For CaAg2S2 (P-3m1), we look for the pressure that brings the minimum direct gap to 2.089 eV, within 0.020 eV. The runs are done with HSE06 in VASP. Runs can only be done at 0, 5, 10 and 20 GPa. Nothing in between is available.

A first run at 0 GPa gives a value of 1.868 eV. Run 1 was at an end of the available range. The value was too low. The search continues on the one remaining side. Setting 10 GPa gives 2.083 eV. The target of 2.089 eV is met within the tolerance, and the search finishes after two runs.